Among 11 crystals that contain aluminium, we seek one whose density is 5.494 g/cm³ within 0.200 g/cm³, calculating candidates one by one with vdW-DF3-opt1 in Quantum ESPRESSO 7.5.

The table below gives the mean atomic mass of each candidate, which is known in advance.

| candidate | mean atomic mass (u) |
|---|---|
| TaAlNi2 (Heusler) | 81 |
| Al2GaAg3Se6 (C2) | 77 |
| AlAgSe2 (P-4m2) | 73 |
| AlCu7 (Fm-3m) | 59 |
| Al7Pt (Fm-3m) | 48 |
| AlBN2 (Pmc2_1) | 16 |
| LaAlGa (P-6m2) | 79 |
| GaAlAs2 (I-42d) | 62 |
| InAlN2 (Pmc2_1) | 42 |
| LaAlGe (P-6m2) | 80 |
| AlGa3Bi3P (Pmm2) | 112 |

In earlier results for crystals that contain aluminium, the mean atomic masses and densities have mostly risen together, a higher mean atomic mass usually meaning a higher density. The selection follows this pattern.

The first candidate is AlCu7, whose density comes out at 8.399 g/cm³.

The next candidate, AlBN2, has a lower mean atomic mass, namely 16 u, since the last result was too high. Its value is 3.360 g/cm³.

Of the candidates not yet calculated, InAlN2, with a mean atomic mass of 42 u, lies nearest to the linear estimate of 34 u. It gives 5.479 g/cm³.

The target of 5.494 g/cm³ is matched to within the tolerance, and the search among the crystals stops here.